Exercise: choosing from crystals that contain hafnium by minimum direct gap

Using AM05 in ABINIT 10.8.3, we calculated the minimum direct gap of one candidate at a time, looking among 9 crystals that contain hafnium for a value of 2.10 eV within 0.10 eV. We took the crystal structures as previously relaxed with PBE.

The mean atomic mass of each candidate was already known and was listed in the table below.

| candidate | mean atomic mass (u) |
|---|---|
| Ba2SrHf3O9 (P4/mmm) | 69.45 |
| HfO2 (I4_1/amd) | 70.16 |
| HfGeO3 (cubic perovskite) | 59.82 |
| ZrHfO4 (P4/mmm) | 55.62 |
| HfTeO4 (Cmmm) | 61.68 |
| HfSiO4 (Cmmm) | 45.10 |
| CaHfSO2 (P4/mmm) | 56.53 |
| HfTi2Si3C6 (P31m) | 35.88 |
| Zr2HfSi3C6 (P31m) | 43.10 |

For crystals that contain hafnium, earlier results indicated that a higher mean atomic mass mostly went with a larger minimum direct gap. We used this to choose among the candidates.

We began with Zr2HfSi3C6 and obtained 0.91 eV. Since the value was below the target, the search moved to a higher mean atomic mass with ZrHfO4, at 55.62 u, which gave 3.29 eV. The last value exceeded the target, so HfSiO4, with its lower mean atomic mass of 45.10 u, was calculated next, giving 1.79 eV. After three runs, the search was stopped. The results gathered and the guiding rule placed the mean atomic mass of the wanted crystal between 45.10 u and 55.62 u, but no remaining candidate had a value there. Of the crystals computed, HfSiO4 came closest, with 1.79 eV.